Which of 12 crystals that contain lanthanum had a formation energy of -0.942 eV/atom, within 0.100 eV/atom? The formation energy was calculated for one candidate at a time with PBEsol in the unnamed plane-wave code.

The table below shows the volume per atom for every candidate, taken from earlier calculations.

\begin{tabular}{lrr}
\hline
candidate & structure & volume per atom (Å³) \\
\hline
CaLaMg4 & F-43m & 27.44 \\
LaGa3Pd2 & P6/mmm & 17.91 \\
LaMgBN & P4/nmm & 15.41 \\
LaRhSi3 & I4mm & 17.60 \\
La3Ti2AlO9 & P4/mmm & 11.55 \\
ThLaZn & Ima2 & 26.15 \\
La3AgAu3Sn4 & Cm & 24.23 \\
La2TiFeO6 & Fm-3m & 11.87 \\
LaVO4 & I4\_1/a & 13.18 \\
LaMg2TaO6 & C2/m & 13.36 \\
LaTiAl2O6 & P4/nbm & 10.05 \\
LaRh2 & cubic Laves & 18.14 \\
\hline
\end{tabular}

This rule held for crystals that contain lanthanum in earlier results: those with a larger volume per atom mostly had a higher formation energy. It shaped the order of the search.

The calculation for La2TiFeO6, the first candidate, gave -2.884 eV/atom. The result fell short, so a crystal with a larger volume per atom came next. LaGa3Pd2, at 17.91 Å³, gave -0.790 eV/atom. A linear estimate from the last two results pointed to a volume per atom of roughly 17.47 Å³. The closest candidate left was LaRhSi3 (17.60 Å³), which gave -0.912 eV/atom. The match was close enough to -0.942 eV/atom, and the search among the crystals ended with this one.